Among 14 films that contain oxygen, one is sought whose ionisation energy equals 6.58 eV within 0.10 eV. Each candidate is calculated in turn with PBEsol in VASP.

The following table summarizes the mean nearest-neighbour distance of the candidates, as obtained in earlier calculations.

```
candidate	crystal structure	film	mean nearest-neighbour distance (Å)
AgO(001)	I4_1/a	11.5 Å	2.026
Li3Al2GaO6(100)	C2/m	8.7 Å	1.868
Ga2O3(0001)	R-3c	13.4 Å	1.895
LaLuO3(11-20)	P3m1	3.7 Å	2.138
Mg5ZnO6(100)	C2/m	12.7 Å	2.098
NaNO2(010)	Imm2	5.4 Å	1.524
Zn2SO(010)	Cm	5.2 Å	1.993
KLaC2O6(010)	Cm	10.4 Å	1.536
MgZnO2(100)	Pmn2_1	4.9 Å	1.903
HfO2(001)	P4_2/mnm	8.0 Å	1.987
BaMgC2O6(11-20)	R-3m	10.1 Å	1.499
KIO3(010)	P2_1/m	6.4 Å	1.978
SrMg4PbC2O2(11-20)	–	8 Å, Pb at the surface	2.114
TiNiO3(0001)	R-3	9.0 Å	1.874
```

Earlier results for films that contain oxygen indicate that the mean nearest-neighbour distance and the ionisation energy mostly move in opposite directions. Candidates with a larger mean nearest-neighbour distance are therefore expected to have a lower ionisation energy.

The search begins with TiNiO3(0001), and the calculation gives 6.99 eV. Because the last result is too high, the search moves to a crystal with a larger mean nearest-neighbour distance, namely KIO3(010) (1.978 Å). The result is 6.64 eV. This crystal meets the target of 6.58 eV within the tolerance, and the search ends after two runs.